### Search over strain along [010] under uniaxial stress for a specified mean nearest-neighbour distance of MgHf2O5 (Cmcm)

This entry records a search for the strain along [010] under uniaxial stress at which MgHf2O5 (Cmcm) has a mean nearest-neighbour distance of 1.9993 Å, to within 0.0007 Å. All runs use r2SCAN in VASP. Only the settings -2.4, -1.6, -0.8 and 0 % were available for the calculations.

At 0 %, the result was 2.0083 Å. It is known that stretching a crystal usually moves its atoms apart. As the present value is too high, the search moved to -0.8 %, which gave 2.0048 Å.

A linear estimate from the last two results places the target near -2.06 %. The run at -2.4 %, the closest setting available, gave 1.9980 Å. The runs at -2.4 % and -0.8 % fall on either side of the target. The next calculation, at -1.6 %, gave 2.0013 Å. The target of 1.9993 Å is bracketed by the results for -2.4 % and -1.6 %, which are neighbours among the available settings. Both miss the tolerance, so no setting is accepted. The result for -2.4 % is the closest, at 1.9980 Å. By linear interpolation the target would be reached at about -2.08 %.

The table below records each of these runs in the sequence in which it was performed.

| strain (%) | mean nearest-neighbour distance (Å) |
|---|---|
| 0 | 2.0083 |
| -0.8 | 2.0048 |
| -2.4 | 1.9980 |
| -1.6 | 2.0013 |